We want the minimum direct gap of GaAlAs2 (R3m) to be 1.549 eV, within 0.040 eV. The question is which thickness of a film with (11-20) faces gives this. Calculations with BLYP in SIESTA answer it. Structure relaxation was done earlier, with PBEsol. Only the following settings can be computed: 4, 8, 12 and 16 Å.

We start at 16 Å. The result is 1.217 eV. Step 2. The value from the first run is too low. That run used an end setting, so all remaining settings lie on one side of it. We take 8 Å next. The result is 1.576 eV. The target of 1.549 eV is reached within the tolerance. The search ends after two runs.